This search covers 9 crystals that contain selenium and targets a density of 6.71 g/cm³ within 0.09 g/cm³. The density is calculated for each candidate in turn, with PBEsol in VASP.

We list the known mean atomic mass for each candidate here.

```
candidate            mean atomic mass (u)
KNaNb2Se6 (Pmm2)                     72.2
AlInCu2Se4 (I-4)                     73.1
MgAl2Se4 (spinel)                    56.3
MgZnCd2Se2S2 (P3m1)                  67.1
AgSbSeS (R3m)                        85.2
CdSnPbSe3 (I4mm)                    112.5
Zn2Cd4Se3S3 (P3m1)                   76.1
Cd6Te2Se3S (Cm)                      99.9
Be3HgSe2S2 (R3m)                     56.2
```

Among crystals that contain selenium, a higher mean atomic mass has mostly gone with a higher density in earlier results. We use this to pick candidates.

MgAl2Se4 comes first, and its density is 4.23 g/cm³.

The result is below the target. Next is Cd6Te2Se3S, with a higher mean atomic mass of 99.9 u, giving 5.63 g/cm³.

Since the value falls short, we try CdSnPbSe3, whose mean atomic mass is higher at 112.5 u. It gives 7.21 g/cm³.

No crystal matching the target of 6.71 g/cm³ was found. Following the search rule, the results point to a mean atomic mass between 99.9 u and 112.5 u, yet no untried candidate lies in that interval. The closest result was for CdSnPbSe3, at 7.21 g/cm³.